The aim is to find the biaxial strain in the (0001) plane at which Ba2CuClO2 (R-3m) has a strain normal to the plane of 1.68 %, to within 0.20 %. Calculations use PBEsol in VASP. The choice of setting is limited to -2, -1, +1 and +2 %.

At −2 %, the first run gives 2.07 %.
The last result is too high, and a crystal that is stretched in a plane usually gets thinner across it. The next setting is −1 %. It yields 1.04 %.
The search ends without a match. The target of 1.68 % sits between the results for −2 % and −1 %. These settings are adjacent, and neither result is close enough. The best is −2 %, giving 2.07 %. Interpolating linearly gives an estimate of about −1.6 %.